## Matching a target electron affinity within films that contain oxygen

Which of 11 films that contain oxygen has an electron affinity of 2.3 eV, within 0.1 eV? We calculate the electron affinity one candidate at a time with PBEsol in SIESTA. The candidates and their band gaps, known from earlier calculations, appear in the table.

| candidate | crystal structure | film | band gap (eV) |
|---|---|---|---|
| ZrO2(001) | Pnma | 19.4 Å | 3.645 |
| NaTaO3(001) | Pnma | 5.5 Å | 3.463 |
| Mg2ZnCdO4(110) | P4mm | 11.0 Å | 1.122 |
| MgZnO2(110) | P4/mmm | 8.4 Å | 1.488 |
| AlInO3(11-20) | R3c | 5.2 Å | 1.651 |
| TaAgO3(11-20) | R-3c | 5.5 Å | 2.327 |
| MgZn3O4(100) | Imm2 | 6.9 Å | 1.524 |
| ZnO(110) | zinc blende | 8.1 Å | 1.470 |
| YAlO3(11-20) | P3m1 | 6.6 Å | 3.900 |
| Ti2N2O(010) | Cmc2_1 | 6.0 Å | 2.249 |
| GaInO3(0001) | R-3 | 9.4 Å | 1.932 |

Among films that contain oxygen, a larger band gap mostly goes with a smaller electron affinity, according to earlier results. The search uses this to pick candidates.

We start with YAlO3(11-20), which gives 1.3 eV. The result is too low, so we move to a crystal with a smaller band gap: NaTaO3(001), with 3.463 eV. It gives 2.5 eV. By linear estimate from the last two results, the target lies near a band gap of 3.536 eV. The closest remaining candidate, ZrO2(001) at 3.645 eV, gives 2.3 eV. With this result the crystal matches 2.3 eV, and the search stops after three runs.